Objective: the biaxial strain in the (001) plane at which AgHgSI (Pmma) has a minimum direct gap of 1.19 eV, to within 0.01 eV. Method: WC as implemented in PySCF. Structural relaxation was performed with r2SCAN before the property calculations. Calculations are available only at the following settings: 0, +0.8, +1.6 and +2.4 %.

The first setting, 0 %, yields 1.15 eV.

An extreme setting was tried first. Its result was too low, which leaves only the settings on one side of it. Of these, +0.8 % is run next and gives 1.18 eV.

The setting +0.8 % yields 1.18 eV, which satisfies the target of 1.19 eV. Two runs were needed.